The search concerned 11 crystals of space group Pm. A mean nearest-neighbour distance of 2.8533 Å, with a tolerance of 0.0400 Å, was to be found, and the candidates were calculated one at a time at the PBEsol level with GPAW.

The mean atomic mass was available for every candidate in advance and is tabulated below.

| candidate | mean atomic mass (u) |
|---|---|
| W3MoSi6Ge2 | 80.10 |
| InAg7AuSn | 118.56 |
| ZnSnSe2 | 85.51 |
| Pb3Sb | 185.84 |
| Zn2Cd2TeSe3 | 90.01 |
| TaSi3C4 | 39.16 |
| Cd3HgSe4 | 106.71 |
| SiGeSn3 | 91.37 |
| Pd4SiGe3 | 83.96 |
| GeSn5N8 | 55.59 |
| PtIr3Si2Ge2 | 121.65 |

Among crystals of space group Pm, a higher mean atomic mass has mostly been found together with a larger mean nearest-neighbour distance in earlier results. The choice of the next candidate is guided by this. SiGeSn3 was calculated first, yielding a mean nearest-neighbour distance of 2.5888 Å. A result below the target was obtained, so InAg7AuSn was selected, having a higher mean atomic mass of 118.56 u. The calculation gave 2.8544 Å. The target of 2.8533 Å is thus met within the tolerance, and the search is concluded after two runs.